## Looking among crystals that contain scandium for a given elastic constant C12

Among 14 crystals that contain scandium, I want the one whose elastic constant C12 comes to 21.5 GPa within 4.0 GPa. The elastic constant C12 is calculated with MACE-MPA-0 in MACE, candidate by candidate.

I collect the formation energy of each candidate from earlier calculations in the table below.

| candidate | structure | formation energy (eV/atom) |
|---|---|---|
| Sc4Sb2O | I4/mmm | −1.4625 |
| CaSc2SnO6 | R3 | −3.0137 |
| Sc2AlGa3P5N | P31m | −0.5235 |
| Sc5CoSb3 | P6_3/mcm | −0.7438 |
| La3ScO6 | R3 | −3.5229 |
| La2ScAlO6 | Fm-3m | −3.4967 |
| LuScAl2O6 | P-3m1 | −3.4444 |
| CaMg4Sc | P-6m2 | −0.0255 |
| Sc3InN4 | Pm-3m | −1.3857 |
| MgScSe2I | I-4m2 | −1.2659 |
| Sc2TlP3 | P-6m2 | −0.7201 |
| YScTi2O6 | P3m1 | −3.1445 |
| ScGaN2 | P4/mmm | −0.9233 |
| Sc2Sn2O7 | Fd-3m | −2.5550 |

My choice follows earlier results for crystals that contain scandium, in which a higher formation energy mostly came with a lower elastic constant C12.

For LuScAl2O6, the first candidate, the elastic constant C12 is 128.8 GPa. That is above the target. I move to a higher formation energy and take Sc2TlP3 (−0.7201 eV/atom), which gives 43.1 GPa. The linear estimate from the last two results is a formation energy of roughly −0.0335 eV/atom. The closest remaining candidate is CaMg4Sc, at −0.0255 eV/atom. Result: 21.7 GPa. It matches 21.5 GPa within the tolerance, so this is the crystal I wanted.